### Finding the strain along [100] under uniaxial stress at which GaInSb2 (P-4m2) reaches a target density

The task is to find the strain along [100] under uniaxial stress at which GaInSb2 (P-4m2) has a density of 5.392 g/cm³, to within 0.004 g/cm³. Calculations with PET-OMat-S, performed in UPET, provide the answer. Only the settings -1.6, -0.8, 0, +0.8 and +1.6 % can be used in the calculations.

The first run, at 0 %, gives 5.349 g/cm³. Because the current value is too low and stretching a crystal usually lowers its density, the setting is moved accordingly. The run at -1.6 % gives 5.391 g/cm³. This result lies within the tolerance of the target, and the search ends here.